For CdCN2 (R-3m), we search for the pressure that gives a band gap of 2.153 eV within 0.005 eV. The runs use LDA in PySCF. The structures come from an earlier relaxation with PBEsol. Calculations are available only at 0, 5, 10 and 20 GPa.

A first run at 10 GPa yields 2.105 eV. Too low so far. With one run, the way is unclear. We test 5 GPa, which gives 2.142 eV. The last step went the right way but not far enough. The next run, at 0 GPa, gives 2.155 eV. The tolerance is met, and the search ends here.